# Which of the crystals that contain cadmium has the bulk modulus we need

To find which of 12 crystals that contain cadmium has a bulk modulus within 1 GPa of 55 GPa, I calculated the candidates in turn with PET-OMat-S, using UPET.

For each candidate, the volume per atom is known from calculations done before:

```
candidate       structure  volume per atom (Å³)
ZnCdHg3Te4Se           Cm                  33.9
LaCdIr              P-62m                  23.4
CdSn3Te4            Pm-3m                  31.8
AlInCdTe2S2            C2                  30.4
Sr2CdP2              Ibam                  27.7
ZnCd2TeSe2           Immm                  23.9
InCd2CuS4           I-42m                  23.8
Zn3Cd3Te2Se2S2         Pc                  27.2
Zn2Cd2Te3Se          P3m1                  31.4
Cd6SnSe7           I4/mmm                  24.3
MgZn2CdS4            P3m1                  22.4
Cd4TeSeS2            P3m1                  29.5
```

From what we already know about crystals that contain cadmium, a lower bulk modulus usually comes with a larger volume per atom. That guided the next pick. The first candidate was AlInCdTe2S2. Its bulk modulus is 28 GPa. As the last result was too low, the search moved to a smaller volume per atom and took InCd2CuS4 (23.8 Å³), giving 58 GPa. A straight line through the last two results puts the target at a volume per atom of about 24.5 Å³. Of the crystals left, Cd6SnSe7 comes nearest (24.3 Å³), and it gave 56 GPa. That makes this the crystal I was after, matching 55 GPa closely enough.